The volume per atom of HfPt8Mo (P-1) should come to 15.55 Å³, give or take 0.01 Å³. We vary the strain along [001] under uniaxial stress and compute the volume per atom with PET-MAD-S 1.6 in UPET. Calculations exist for -2.4, -1.2, 0, +1.2 and +2.4 % and for no other settings.

We start at 0 %. The result is 15.69 Å³.

The value so far is too high. Since stretching a crystal usually gives it more volume, the next setting is -2.4 %. It gives 15.56 Å³. This lies within the tolerance of the target. The search took two runs.